Finding a crystal with a given band gap among crystals that contain gallium

Calculations with rSCAN in VASP are used to search 10 crystals that contain gallium. The target is a band gap of 0.9 eV, with a tolerance of 0.1 eV. One candidate is calculated at a time. The structures used here come from an earlier relaxation with r2SCAN.

The mean atomic mass requires no new calculation. The table shows it for every candidate.

```
candidate       structure  mean atomic mass (u)
Al2GaIn5Sb2As6         Pm                    87
AlGa2InP4              Cm                    51
Ga3InSbAs3             Cm                    84
Ga2BAs2P             Imm2                    55
AlGaInAs3              Pm                    73
ScGaGe           P6_3/mmc                    62
ScGaO3               Pnma                    33
AlGa2InAs4             Cm                    73
GaIn3Sb3As           Amm2                   107
Ga4Sb3As2N3            Cm                    70
```

For crystals that contain gallium, earlier results indicate that the mean atomic mass and the band gap tend to move in opposite directions. This informs which candidate to try. First, Al2GaIn5Sb2As6 is calculated. Its band gap is 0.0 eV. Too low. We move to a lower mean atomic mass and select AlGaInAs3, with 73 u. There the value is 0.9 eV. The search is complete after two runs. This is the crystal sought.